## Which of the crystals of the Cu3Au type that contain nickel comes closest to a target elastic constant C44

The question is which of 10 crystals of the Cu3Au type that contain nickel has an elastic constant C44 of 133 GPa, within 2 GPa. The elastic constant C44 is calculated with MACE-MPA-0 in MACE, one candidate at a time. Earlier calculations give the mean nearest-neighbour distance of every candidate, listed below.

```json
[
  {"candidate": "Ni3Pt", "mean nearest-neighbour distance (Å)": 2.58},
  {"candidate": "Ni3Pd", "mean nearest-neighbour distance (Å)": 2.58},
  {"candidate": "Ni3Si", "mean nearest-neighbour distance (Å)": 2.48},
  {"candidate": "NiW3", "mean nearest-neighbour distance (Å)": 2.74},
  {"candidate": "ScNi3", "mean nearest-neighbour distance (Å)": 2.62},
  {"candidate": "Al3Ni", "mean nearest-neighbour distance (Å)": 2.69},
  {"candidate": "NiPt3", "mean nearest-neighbour distance (Å)": 2.74},
  {"candidate": "FeNi3", "mean nearest-neighbour distance (Å)": 2.51},
  {"candidate": "NiMo3", "mean nearest-neighbour distance (Å)": 2.73},
  {"candidate": "Ni3Au", "mean nearest-neighbour distance (Å)": 2.62}
]
```

To pick the next candidate, it helps that earlier results for crystals of the Cu3Au type that contain nickel show the elastic constant C44 mostly falling as the mean nearest-neighbour distance rises: a larger mean nearest-neighbour distance tends to mean a lower elastic constant C44.

I began with NiPt3 and got an elastic constant C44 of 95 GPa.

The value falls short, so the choice falls on ScNi3, which has a smaller mean nearest-neighbour distance of 2.62 Å. It gives 85 GPa.

Here ScNi3 breaks the rule of thumb, moving away from the target, so more than mean nearest-neighbour distance matters. To bring the value up, Ni3Si is next, as its mean nearest-neighbour distance is smaller (2.48 Å). The result is 131 GPa.

This crystal matches 133 GPa within tolerance, which ends the search.